**Biaxial strain in the (001) plane needed to reach a target mean nearest-neighbour distance for Ca2In2O5 (Ima2)**

Goal: find the biaxial strain in the (001) plane at which Ca2In2O5 (Ima2) has a mean nearest-neighbour distance of 2.1410 Å within 0.0007 Å, using MACE-MPA-0 calculations in MACE 0.3.16. Runs are possible only at -1, -0.5, 0, +0.5 and +1 %.

At -1 %, the first run gives 2.1376 Å.

Next is -0.5 %, chosen because stretching a crystal usually moves its atoms apart and the value so far is too low. It gives 2.1412 Å. The target of 2.1410 Å is met within the tolerance, and the search is complete after two runs.